The question for this part of the work was at what thickness of a film with (010) faces the mean nearest-neighbour distance of MgGeP2 (Pna2_1) comes to 2.350 Å, within 0.003 Å. We answered it with r2SCAN calculations in the unnamed plane-wave code. Our runs are restricted to 4.1, 8.2, 12.2 and 16.3 Å, which means any answer must come from among these points.

The search opened with a run at 12.2 Å, which gave 2.343 Å. The result lay too low. To learn which way to move, we ran a second calculation at 8.2 Å, giving 2.328 Å. That step was in the wrong direction, and turning to the other side at 16.3 Å gave 2.350 Å. Since this is within the tolerance, the search was complete.